Search among crystals that contain copper for a target elastic constant C12

Among 8 crystals that contain copper, a crystal with an elastic constant C12 of 38.8 GPa, within 4.0 GPa, is sought. Each elastic constant C12 comes from a BEEF-vdW calculation in VASP 6.6.1, done one candidate after another.

For the candidates, earlier calculations provide the volume per atom listed here.

```
candidate,volume per atom (Å³)
BaSrCu2S2F2 (P4mm),18.73
Hf3CuN4 (Pm-3m),11.36
CuPd2Ge (Heusler),14.67
TlCuS2 (P-4m2),23.68
AlCuTe2 (I-42d),28.69
TaCuRu2 (Heusler),14.63
Ti3Cu (Pm-3n),15.67
CuInS2 (P-4m2),22.31
```

The choice is guided by earlier results for crystals that contain copper: those with a larger volume per atom mostly have a lower elastic constant C12.

Starting with TaCuRu2, the elastic constant C12 comes out as 196.1 GPa. Too high. Next comes AlCuTe2, whose volume per atom is larger at 28.69 Å³, and it gives 36.1 GPa. This is within the tolerance of the target, so this crystal is the one sought.